**Crystals that contain nitrogen with a target effective hole mass: a computational search**

We search 9 crystals that contain nitrogen for an effective hole mass of 0.62 mₑ, allowing a tolerance of 0.01 mₑ. Each candidate is treated individually with the unnamed code at the r2SCAN level.

Previously calculated values of the band gap are available for all candidates and are reported in the table that follows.

| candidate | structure | band gap (eV) |
|---|---|---|
| Al2GaBN4 | Pm | 3.89 |
| AlIn3N4 | P3m1 | 0.59 |
| YGaBN3 | P3m1 | 1.97 |
| ZrTi2Zn3N6 | P31m | 1.69 |
| LaY4N5 | R-3m | 0.54 |
| SiCN2 | Pmn2_1 | 1.96 |
| Mg2SiSnN4 | I-4 | 2.64 |
| HfSi5N8 | R-3m | 2.45 |
| Y5Sc3In4N12 | I-4m2 | 0.89 |

For crystals that contain nitrogen, prior data suggest that the band gap and the effective hole mass rise together: a larger band gap mostly coincides with a larger effective hole mass. This relation is used to guide the search.

For the first candidate, AlIn3N4, the calculation yields 0.24 mₑ. The value lies below the target. The next candidate, HfSi5N8, has a larger band gap of 2.45 eV and gives 0.62 mₑ. Its result meets the target of 0.62 mₑ, so this is the crystal that was looked for.